# Controlling the volume per atom of Y2CdP2Br2 (R3m) with the biaxial strain in the (0001) plane: a worked exercise

Our target is a volume per atom of 30.304 Å³ for Y2CdP2Br2 (R3m), with a tolerance of 0.050 Å³. The quantity to vary is the biaxial strain in the (0001) plane. Calculations are done with PBE in VASP 6.6.1. The calculations are limited to the settings -1.5, -0.75, 0, +0.75 and +1.5 %.

Step 1: run at 0 %. The value is 30.011 Å³.
Physics helps here: stretching a crystal usually gives it more volume. The current value is too low. So we move to +1.5 %. Its result is 30.543 Å³.
The linear estimate is +0.83 %. Of the available settings, +0.75 % is nearest. It yields 30.278 Å³.
The value matches the target within the tolerance. The search is complete after three runs.